At which biaxial strain in the (100) plane does the effective hole mass of HfCdSi2O7 (C2) reach 1.885 mₑ, within 0.010 mₑ? PBEsol calculations in VASP 6.6.1 answer this. The set of possible settings consists of -2.4, -1.6, -0.8 and 0 % and nothing in between.

At 0 %, the first calculation yields 2.101 mₑ.

The run at the extreme setting returns a value above the target. This leaves settings on one side only, and the next candidate there is -1.6 %. It yields 1.880 mₑ. We accept this result, since it falls within the tolerance around the target 1.885 mₑ. The search ends after two runs.